The search covers 9 crystals of space group P-6m2, with the goal of a minimum direct gap of 1.12 eV to within 0.09 eV. Candidates are calculated one by one with PBE as implemented in VASP.

The following table summarizes the formation energy of the candidates, as obtained in earlier calculations.

| candidate | formation energy (eV/atom) |
|---|---|
| Ag3I2Br | -0.272 |
| Sc2Se2S | -1.528 |
| TiGeO4 | -2.260 |
| AlInAg2O4 | -1.428 |
| Cs2Cd2Br3Cl3 | -1.437 |
| Be2InN2Cl | -0.305 |
| ScGaIn2O6 | -2.101 |
| La2InBiO6 | -2.424 |
| BeIn2P2S | -0.020 |

Earlier results for crystals of space group P-6m2 show that those with a higher formation energy mostly have a smaller minimum direct gap. This guides the choice of candidates.

Starting with La2InBiO6, the search obtains a minimum direct gap of 2.64 eV.

This is too high, so the next candidate should have a higher formation energy: AlInAg2O4, with -1.428 eV/atom. It gives 1.15 eV.

This crystal meets the target of 1.12 eV within the tolerance, and the search ends after two runs.